I looked for the number of layers at which the electron affinity of CdCl2 (R-3m) comes to 4.264 eV, within 0.030 eV, using PBEsol+D3(BJ) in GPAW 26.7.0. These values rest on structures relaxed with r2SCAN+D3(BJ). We can only run the calculations at 1, 2, 3 and 5 layers.

I started at 3 layers, which gives 4.404 eV. The value lies above the target. To learn which way to go, a second run was made at 1 layer, giving 3.965 eV. The target lies between the results at 1 layer and 3 layers, so the next run is at 2 layers, between them. It gives 4.280 eV. This meets the target of 4.264 eV within the tolerance, and the search stops after three runs.

All runs described above are listed below in the order they were made.

| layers | electron affinity (eV) |
|---|---|
| 3 | 4.404 |
| 1 | 3.965 |
| 2 | 4.280 |